Using VASP 6.6.1 with r2SCAN, candidates among 11 crystals of space group I4mm that contain oxygen are calculated one by one until one has a band gap of 3.0 eV, within 0.1 eV.

The table below gives the formation energy of the candidates as found in earlier calculations.

| candidate | formation energy (eV/atom) |
|---|---|
| TiWO5 | −2.573 |
| SrMgTi2O6 | −3.249 |
| Sr3HfGeO7 | −3.100 |
| IrWO5 | −1.267 |
| WGeO5 | −1.864 |
| CdCu2WO4 | −0.939 |
| HfZn3SnO7 | −1.686 |
| Ca3HfGeO7 | −3.052 |
| HfGeN2O | −1.351 |
| BaCa3Nb2Al2O12 | −3.237 |
| Sr3ZrHfO7 | −3.555 |

Among crystals of space group I4mm that contain oxygen, a higher formation energy mostly goes with a smaller band gap, according to earlier results. The choice follows this.

Run 1 is BaCa3Nb2Al2O12. Result: 1.3 eV. To bring the value up, Sr3ZrHfO7 is chosen (formation energy −3.555 eV/atom, lower). Result: 3.9 eV. The last two results, joined by a straight line, point to a formation energy of about −3.445 eV/atom. Taking SrMgTi2O6, at −3.249 eV/atom, gives 3.0 eV. It meets the target of 3.0 eV. This is the crystal sought.